The band gap of PbO (single layer) is to be brought to 3.355 eV, within 0.006 eV, by a suitable choice of biaxial strain in its plane. The calculations use HSE06 in VASP. Before these calculations, the structures were relaxed with PBE. Runs are possible at -0.5, 0, +0.5 and +1 %, and not at any setting in between.

The result of the first run, at 0 %, is 3.398 eV.

This is too high. With only one run, the direction is not yet known, so a second run is made at +1 %. It gives 3.323 eV.

A linear estimate from the last two results places the target near +0.57 %, so the next run is at +0.5 %, the closest setting. It gives 3.359 eV.

This is within the tolerance of the target, so the search ends after three runs.

For reference, all of these runs are collected in the following table in the order they were carried out.

| strain (%) | band gap (eV) |
|---|---|
| 0 | 3.398 |
| 1 | 3.323 |
| 0.5 | 3.359 |